The question here is which of 14 crystals that contain nitrogen has a bulk modulus of 100.6 GPa, to within 10.0 GPa. I calculated the bulk modulus of the candidates one after another with PBEsol, using VASP 6.6.1.

The following table gives the previously calculated volume per atom for each candidate.

| candidate | structure | volume per atom (Å³) |
|---|---|---|
| ScAlGa2N4 | Cmmm | 9.6 |
| Sc4InN5 | Immm | 11.5 |
| AgAu2N | P4/mmm | 19.0 |
| NaS3N | R-3c | 18.3 |
| ScTi2N | P6_3/mmc | 14.6 |
| Al2In3As4N | R3m | 23.3 |
| Al2GaN3 | P3m1 | 10.8 |
| GaAl3N4 | P-43m | 10.7 |
| ScInN2 | I4_1/amd | 11.9 |
| TiIn3N4 | Pm-3m | 12.0 |
| Ga3P2N | I-4m2 | 16.8 |
| TaW2CN2 | P-6m2 | 10.3 |
| Al3InN4 | P4/mmm | 9.6 |
| Nb3CN2 | I4/mmm | 10.7 |

Earlier results for crystals that contain nitrogen show that those with a larger volume per atom mostly have a lower bulk modulus. I used this trend to guide the choice of candidates. The first candidate was ScAlGa2N4, for which I obtained a bulk modulus of 229.3 GPa. The value exceeds the target. I therefore chose a candidate with a larger volume per atom, namely ScTi2N (14.6 Å³), and obtained 121.6 GPa. A straight line through the last two results puts the target at a volume per atom of about 15.6 Å³. Of the remaining candidates, Ga3P2N comes closest, at 16.8 Å³, and it gave 105.4 GPa. This crystal is therefore the one I was looking for.